The longitudinal speed of sound across crystals of four elements and how to hit a target

The aim here is to find, among 10 crystals of four elements, one with a longitudinal speed of sound of 2.8 km/s to within 0.1 km/s. Each candidate is calculated in turn using PET-OMat-S in UPET.

From earlier calculations, we have the following values of mean nearest-neighbour distance for the candidates.

| candidate | mean nearest-neighbour distance (Å) |
|---|---|
| Ba2Ca3As2O2 (I4/mmm) | 2.721 |
| MgZn5Se2S4 (P3m1) | 2.383 |
| Al3GaSbAs3 (R3m) | 2.522 |
| Sr7CaIn2Bi2 (Fmm2) | 3.423 |
| ZrNbCN (P3m1) | 2.259 |
| Ba2HfSe2S2 (I4/mmm) | 2.772 |
| ZrTi3Co4Sb4 (P-43m) | 2.564 |
| AlGaIn2N4 (P-42m) | 1.998 |
| Hf3Ru3BiP2 (P-6) | 2.587 |
| BeFeNiSi (F-43m) | 2.336 |

The choice is guided by earlier results for crystals of four elements: those whose mean nearest-neighbour distance is larger mostly have a longitudinal speed of sound that is lower.

We begin with Hf3Ru3BiP2, whose longitudinal speed of sound comes out as 4.5 km/s. Too high, so a larger mean nearest-neighbour distance is called for. The next choice is Ba2HfSe2S2, at 2.772 Å, and it yields 4.0 km/s. The last result is too high, which points to a crystal with a larger mean nearest-neighbour distance. For Sr7CaIn2Bi2, with 3.423 Å, we get 2.8 km/s. That settles it: this is the crystal the search set out to find.